## A target Young's modulus among crystals of two elements

Among 14 crystals of two elements, we look for one with a Young's modulus of 19.93 GPa within 4.00 GPa, calculating the Young's modulus with PET-MAD-S 1.6+D3(BJ) in UPET for one candidate at a time.

Previous calculations already determine the volume per atom for every candidate, which the table summarises.

```
candidate           volume per atom (Å³)
InS (Pnnm)                          23.9
InSe (P-6m2)                        29.3
AuBr (P4_2/ncm)                     27.3
InP (zinc blende)                   25.4
GaP (wurtzite)                      19.9
AuI (P4_2/ncm)                      31.6
HfO2 (P4_2/nmc)                     11.0
SnSe2 (CdI2 type)                   26.1
CaSe (rock salt)                    25.7
AuCl (P4_2/ncm)                     24.7
HgS (P3_221)                        23.9
MoSe2 (R3m)                         20.6
GaSb (zinc blende)                  28.4
SiSe2 (I-42d)                       25.3
```

Earlier results establish a rule that holds for crystals of two elements: as the volume per atom rises, the Young's modulus mostly falls. This rule steers the search.

The first candidate is HgS, and its Young's modulus comes out as 35.94 GPa. This is too high, so we turn to a crystal with a larger volume per atom: CaSe, with 25.7 Å³, which gives 87.10 GPa. Contrary to the rule of thumb, CaSe takes the result further from the target, which shows that the volume per atom is not all that counts. We continue with AuI, whose volume per atom is larger at 31.6 Å³, because the last result is too high. This yields 17.82 GPa. The result matches the target within the tolerance, which identifies this crystal as the one sought.